Tuning the density of IrMoSiGe (Pmm2) by pressure

Which pressure gives IrMoSiGe (Pmm2) a density of 11.977 g/cm³, within 0.020 g/cm³? Runs with PET-OMAD-S in UPET are used to find it. Runs are available only at 0, 3, 6 and 9 GPa.

At 0 GPa, the first run gives 11.670 g/cm³. So far the result is too low. Because pressure raises the density, the search moved to 6 GPa. That run gave 11.967 g/cm³. The target of 11.977 g/cm³ is reached within the tolerance. The search ends here after two runs.